On the choice of biaxial strain in the (0001) plane that gives Na6BiP (R-3m) a desired density

This section follows a search for the biaxial strain in the (0001) plane that gives Na6BiP (R-3m) a density of 2.982 g/cm³, within 0.009 g/cm³, the density being calculated with SevenNet-0 in SevenNet 0.13.0. At our disposal are runs at the settings 0, +1.2, +2.4 and +3.6 % and at no others, and it is within this set that the answer has to be found.

The search opens with a run at +3.6 %, which gives 2.920 g/cm³.

It is known that stretching a crystal usually lowers its density. With the current value too low, this fixes the side on which the search must continue, and the run with +1.2 % returned 3.037 g/cm³.

A straight line through the last two runs reaches the target at about +2.3 %. The nearest available setting is +2.4 %, which gives 2.978 g/cm³.

That is close enough to 2.982 g/cm³, so no further run is needed.

All of these calculations are gathered in the table that follows, in the order in which they were performed.

```json
[
  {"strain (%)": 3.6, "density (g/cm³)": 2.920},
  {"strain (%)": 1.2, "density (g/cm³)": 3.037},
  {"strain (%)": 2.4, "density (g/cm³)": 2.978}
]
```